We need the strain along [0001] under uniaxial stress that brings the minimum direct gap of Si3N4 (P6_3/m) to 6.28 eV, within 0.02 eV. Runs are made with HSE06@PBE in GPAW. Structures were not relaxed in these runs. They had been relaxed earlier with PBEsol. Results can be obtained only for -2.4, -1.6, -0.8 and 0 %.

We begin at −2.4 % and get 6.38 eV. The first run used a setting at the end of the range. Its result was too high. Only settings on one side remain. The next run uses −0.8 %. It gives 6.15 eV.

A linear estimate puts the target near −1.70 %. The run at −1.6 %, the nearest available, gives 6.27 eV. This is within the tolerance. The search ends after three runs.